# The strain along [100] under uniaxial stress at which KLiSe (P4/nmm) reaches a given volume per atom

At which strain along [100] under uniaxial stress does the volume per atom of KLiSe (P4/nmm) reach 23.697 Å³, within 0.020 Å³? Calculations with PBEsol in VASP answer this. Calculations are available only at the following settings: -0.8, 0, +0.8 and +1.6 %.

At 0 %, the starting point, the result is 23.804 Å³. It helps here to recall that stretching a crystal usually gives it more volume. The value obtained so far is too high, so the next run uses -0.8 %, on the side this indicates, and yields 23.704 Å³. With this result inside the tolerance, the search is complete. It took two runs.